The aim is to find, among 10 crystals that contain lithium, a crystal with a maximum zone-centre phonon frequency without LO shift of 1954.73 cm⁻¹ within 60.00 cm⁻¹. Candidates are calculated one after another with PET-OMat-S in UPET 0.3.1.

The volume per atom of each candidate is known from earlier calculations and is listed below.

| candidate | structure | volume per atom (Å³) |
|---|---|---|
| Li2BeSnS4 | I-4 | 20.0 |
| Li3LaBi2 | P-3m1 | 24.7 |
| Na2LiH6 | P-62m | 10.0 |
| LiGa2CuTe4 | I-42m | 29.1 |
| Li2Al3Ga | Pmmm | 17.7 |
| NaLiMg2Pd2H6 | P-3m1 | 12.1 |
| Li2La2Si2Sn | Cmc2_1 | 22.9 |
| Li2PbPN | P4/mmm | 15.6 |
| LiTl2SbI6 | Fm-3m | 41.7 |
| LiNbO3 | cubic perovskite | 12.7 |

Among crystals that contain lithium, a larger volume per atom mostly goes with a lower maximum zone-centre phonon frequency without LO shift, according to earlier results. The search uses this to choose the next candidate. The first candidate is LiGa2CuTe4, and its maximum zone-centre phonon frequency without LO shift comes out as 351.72 cm⁻¹. The result lies below the target. The next candidate therefore has a smaller volume per atom: Na2LiH6, at 10.0 Å³, which gives 1943.51 cm⁻¹. This is the crystal that was sought, and no further candidates need to be checked.